Let us find the share of Nb replaced by Ta at which NbP (I4_1md) reaches a longitudinal speed of sound of 6.101 km/s, to within 0.070 km/s. We try settings one at a time, calculating each with VASP at the PBEsol level. The available settings are limited to 0, 25, 50, 75 and 100 %.

The first run, at 25 %, gives 6.873 km/s.

Too high so far. To see which way the value moves, we make a second run at 75 %, which gives 6.134 km/s.

That is close enough to the target of 6.101 km/s, and we can stop.